**InCuW2O8 (C2/c): finding the biaxial strain in the (100) plane that gives a chosen volume per atom**

The aim here is to find the biaxial strain in the (100) plane that gives InCuW2O8 (C2/c) a volume per atom of 11.796 Å³, within 0.030 Å³. I ran the calculations with PBEsol in VASP. The settings are limited to -2.4, -1.2, 0, +1.2 and +2.4 %, so any run has to use one of them.

The first run, at 0 %, gave 11.515 Å³.

The current value is too low. Stretching a crystal usually gives it more volume, so I chose +1.2 % as the next setting. It gave 11.647 Å³.

Drawing a straight line through the last two results, I expected the target near +2.6 %. The closest setting I could use was +2.4 %, which gave 11.782 Å³.

Since this lies within the tolerance, no further runs were needed. The search took three runs in total.